## Searching crystals that contain oxygen for a target band gap

We look for a band gap of 4.1 eV, within 0.2 eV, among 13 crystals that contain oxygen. Each candidate is calculated in turn with r2SCAN in VASP.

The table below gives the known mean atomic mass of each candidate.

| candidate | structure | mean atomic mass (u) |
|---|---|---|
| NaTaO3 | cubic perovskite | 50.4 |
| Y2Ge2O7 | C2/c | 39.6 |
| SrLaCuO4 | Cmcm | 50.6 |
| Zn4CuO5 | I-4m2 | 40.5 |
| BaLaTiAlO6 | F-43m | 44.7 |
| InAgSi2O6 | I-42m | 37.5 |
| HfWO4 | Pmmm | 71.1 |
| Ba2TiNbO6 | Fm-3m | 51.1 |
| GaHO2 | Pnnm | 25.7 |
| Sm2TeO2 | I4/mmm | 92.1 |
| TiO2 | Pnma | 26.6 |
| SrGeH2O4 | I-42d | 28.3 |
| Zn2GeO4 | Cmmm | 38.2 |

Earlier results for crystals that contain oxygen show that those with a higher mean atomic mass mostly have a smaller band gap. This guides the choice of the next candidate.

1. Candidate 1 is Zn4CuO5. The calculation gives 0.0 eV.
2. The result is too low. We move to a crystal with a lower mean atomic mass, GaHO2 (25.7 u), which gives 4.2 eV.

That matches the target 4.1 eV within the tolerance, and the search ends after two runs.